### Finding the pressure that gives H6C14SN2OF2 (P-1) the wanted lattice parameter b

At which pressure does the lattice parameter b of H6C14SN2OF2 (P-1) reach 7.800 Å, within 0.020 Å? To answer this, we ran rVV10 calculations in VASP 6.6.1. The available runs cover 0, 1, 2, 3 and 4 GPa, and nothing in between or beyond.

The first run, at 1 GPa, gives 7.683 Å.

So far the result is too low. We know that pressure usually shortens the lattice parameters, so the search moves to 0 GPa. That run gives 7.797 Å.

That is within the tolerance, so the search stops here.